**Finding the number of layers that gives SnSe2 (CdI2 type) a target ionisation energy**

At which number of layers does the ionisation energy of SnSe2 (CdI2 type) reach 6.121 eV, within 0.006 eV? Calculations with LDA in VASP 6.6.1 answer this. The structures used here had first been relaxed with PBE+D3(BJ). Calculations are available only at the following settings: 1, 2, 3 and 5 layers.

At 2 layers, the result is 6.133 eV.

The result exceeds the target. A second run at 3 layers, needed to find the direction, yields 6.118 eV.

This lies within the tolerance of the target, so the search ends after two runs.